### Which of the crystals of space group P4/nmm has the wanted quasiparticle mass enhancement

Here's a search through 13 crystals of space group P4/nmm for a quasiparticle mass enhancement of 1.218 (tolerance 0.030). Each quasiparticle mass enhancement is a PBEsol+DMFT calculation in w2dynamics 1.1.5 on the bands of Quantum ESPRESSO 7.5, done one candidate at a time. Before these calculations, the structures had been relaxed with r2SCAN, which is another method. The DMFT results are for the paramagnetic state at 600 K.

Here is the maximum lasting d-shell moment for each candidate, taken from earlier calculations:

| candidate | max. lasting moment of a d shell (μB) |
|---|---|
| CoSiGe | 0.044 |
| NiSiGe | 0.025 |
| TiTaN | 0.079 |
| TiTaSi | 0.131 |
| NbMoN | 0.067 |
| NiPtGe | 0.030 |
| TaRuN | 0.187 |
| Cr4AlGa | 0.304 |
| HfTiSi | 0.268 |
| Cr4GaTl | 1.371 |
| MgCr4Ga | 1.200 |
| IrRu | 0.121 |
| TiVAs | 0.264 |

For crystals of space group P4/nmm, earlier results suggest that those with a larger maximum lasting d-shell moment mostly have a larger quasiparticle mass enhancement too. That helps narrow down which candidate to try.

I started with NiSiGe, which gives 1.078. That's below the target. Next is TaRuN, whose maximum lasting d-shell moment is larger at 0.187 μB, and it gives 1.224. It's within the tolerance, so this is the one. Total: two runs.